### Finding a crystal of a chosen phonon-limited hole mobility at 300 K among crystals that contain aluminium

Target: a phonon-limited hole mobility at 300 K of 333 cm²/(V s), within 10 cm²/(V s), among 11 crystals that contain aluminium. Each candidate is calculated in turn with r2SCAN in VASP 6.6.1. For the mobility, the bands were fitted to HSE06 in VASP, and the electron–phonon couplings come from a GGA in Quantum ESPRESSO. Known band gap of the candidates, from previous calculations:

| candidate | structure | band gap (eV) |
|---|---|---|
| Al2SeS2 | Imm2 | 1.647 |
| Al2InAs3 | I-4m2 | 1.578 |
| AlGa2InAs4 | Amm2 | 0.820 |
| Al2GaSbP2 | Imm2 | 1.076 |
| Al2GaInN4 | R3m | 1.434 |
| Al2CS | I-42d | 2.067 |
| CaAl2C2 | P-3m1 | 1.112 |
| Al2Se2S | Cm | 1.800 |
| GaAl3As4 | P-43m | 1.507 |
| AlN | rock salt | 5.560 |
| LiHfAlPd | F-43m | 0.922 |

Among crystals that contain aluminium, a larger band gap has mostly gone with a lower phonon-limited hole mobility at 300 K in earlier results. The choice is guided by this.

A first calculation, for Al2InAs3, gives 285 cm²/(V s). Too low. Next comes CaAl2C2, whose band gap is smaller (1.112 eV). Result: 78 cm²/(V s). For CaAl2C2, the result went the wrong way, contrary to expectation from the band gap. Other factors evidently play a part. The search is continued. Since the last value falls short of the target, a candidate with a smaller band gap is chosen. AlGa2InAs4 (0.820 eV) gives 333 cm²/(V s). The crystal sought has been found.